# Finding the biaxial strain in the (001) plane that gives NaMgSb (P4/nmm) the wanted volume per atom

This entry tracks the search for the biaxial strain in the (001) plane that brings the volume per atom of NaMgSb (P4/nmm) to 26.98 Å³, within 0.07 Å³, using SevenNet-l3i5 calculations in SevenNet 0.13.0. Keep in mind that results exist only at -3.6, -2.4, -1.2 and 0 %.

A first calculation at 0 % comes out at 27.82 Å³.

So far the result is too high. We know that stretching a crystal usually gives it more volume, so the search moves to -1.2 %. That run gives 27.39 Å³.

The last two points, joined by a straight line, hit the target at about -2.3 %. At -2.4 %, the nearest setting on offer, the result is 26.95 Å³.

Done: -2.4 % gives 26.95 Å³, which meets the target of 26.98 Å³. In all, the search needed three runs.